For CdNiSe2 (R3m), I searched for the biaxial strain in the (0001) plane that gives a density of 5.55 g/cm³ within 0.01 g/cm³, using PBE in SIESTA 5.4.2. The setting can only take the values -0.8, 0, +0.8 and +1.6 %.

The initial calculation at +1.6 % gives 5.40 g/cm³. The value so far is too low. Since stretching a crystal usually lowers its density, the next setting to try is 0 %, which gives 5.50 g/cm³. A straight line through the last two runs hits the target at about −0.80 %. The nearest available setting is −0.8 %, which gives 5.55 g/cm³. The target was 5.55 g/cm³, and this result is within the tolerance, which ends the search.

The table below lists every run from this procedure in the order it was carried out.

\begin{tabular}{lr}
\hline
strain (\%) & density (g/cm³) \\
\hline
1.6 & 5.40 \\
0 & 5.50 \\
-0.8 & 5.55 \\
\hline
\end{tabular}